At which biaxial strain in the (111) plane does the density of ZnSe (zinc blende) reach 5.32 g/cm³, within 0.01 g/cm³? Calculations with Stillinger-Weber in LAMMPS can answer this. Runs were possible at a fixed set of settings only. These were -2, -1, 0, +1 and +2 %.

We start at +1 %. The result is 5.20 g/cm³.

It is known that stretching a crystal usually lowers its density. With the value too low, the search turns to −1 %. The result there is 5.33 g/cm³.

That is within the tolerance, and the search ends.

Between the runs, interpolation places the exact target of 5.32 g/cm³ at around −0.85 %.